I ask which of 10 crystals of space group C2 has a band gap of 1.0 eV, within 0.1 eV, and calculate the band gap for one candidate at a time with LAK in VASP. Before these calculations I relaxed the crystal structures with a different method, PBEsol.

For every candidate I already have the mean atomic mass, as the following table shows.

| candidate | mean atomic mass (u) |
|---|---|
| Li6HS2I | 23 |
| Si3SnO8 | 28 |
| Li6HS2Cl | 14 |
| AlIn4Sb2As3 | 95 |
| Si2Se3S | 54 |
| ZrSi3O8 | 25 |
| TiSiO4 | 23 |
| Si2GeSnO8 | 31 |
| ZrHfTi4N6 | 45 |
| V2ZnO6 | 29 |

Among crystals of space group C2, a higher mean atomic mass has mostly gone with a smaller band gap in earlier results. I let this guide which candidate to try.

The first candidate is Si3SnO8, and its band gap comes out as 4.2 eV. Since the result lies above the target, I choose a candidate with a higher mean atomic mass. It is ZrHfTi4N6 (45 u), and the result is 0.0 eV. To bring the value up I take Si2GeSnO8, whose mean atomic mass of 31 u is lower. It yields 4.1 eV. The search ends without a match. From the results so far and the rule that guided the search, the wanted crystal should have a mean atomic mass between 31 u and 45 u, but none of the untried candidates falls in that range. The closest result was that of ZrHfTi4N6, at 0.0 eV.